We determine, through calculations with r2SCAN in the unnamed plane-wave code, the uniaxial strain along z at which the shortest interatomic distance of Rh (fcc) equals 2.653 Å within 0.002 Å. Runs were possible at -2.57, -2.01, -1.27 and 0 % and at no other settings, which limits the question to these points.

Starting at 0 %, the calculation returns 2.688 Å. The value so far was too high. Because stretching a crystal usually moves its atoms apart, the next run used -1.27 %, which gave 2.670 Å. A linear estimate from the last two runs points to about -2.47 %, so we run at -2.57 %, the closest available setting, and obtain 2.653 Å. This meets the target of 2.653 Å within the tolerance, and the search stops.